**Searching crystals that contain titanium for a target elastic constant C11**

This search looks for an elastic constant C11 of 527.2 GPa, within 20.0 GPa, among 12 crystals that contain titanium. Each candidate is calculated in turn with PBEsol in the unnamed code.

The following table lists the mean nearest-neighbour distance of every candidate from earlier calculations.

```
candidate	structure	mean nearest-neighbour distance (Å)
TiNb3	P4/mmm	2.81
TiMoCN	P4mm	2.11
TiPtGe	half-Heusler	2.56
ZrHfTiN3	I4mm	2.17
HfTiCO	P4/mmm	2.19
TiAlPt2	P4mm	2.58
TiCo6Mo	P-6m2	2.44
MgTiSe3	R-3	2.56
Ti2RuC	P6_3/mmc	2.24
YTiGa	P4/nmm	2.82
Ti6Ta	I4/mmm	2.79
HfTi2N3	P-3m1	2.14
```

In earlier results for crystals that contain titanium, a larger mean nearest-neighbour distance usually accompanies a lower elastic constant C11. Candidates are chosen with this in mind. The first candidate is ZrHfTiN3. Its elastic constant C11 comes out as 504.0 GPa. The result undershoots. A smaller mean nearest-neighbour distance should help, so we take HfTi2N3 (2.14 Å). It returns 515.8 GPa. The target, 527.2 GPa, is thus met by this crystal. In total the search took two runs.